To locate the biaxial strain in the (11-20) plane that brings the band gap of ZnS (P6_3mc) to 1.97 eV (tolerance 0.01 eV), we carried out a series of AM05 calculations with VASP. Prior to these calculations, the geometries were relaxed with r2SCAN. Calculations are available only at the following settings: -0.8, 0, +0.8 and +1.6 %.

We began at 0 %, which yields 2.15 eV.

The result is too high. Because one run does not reveal the trend, a further calculation at +0.8 % was carried out, giving 2.06 eV.

A linear estimate from the last two results places the target near +1.60 %. At the closest available setting, +1.6 %, we obtain 1.97 eV.

With the target of 1.97 eV reproduced within the tolerance, the search is complete.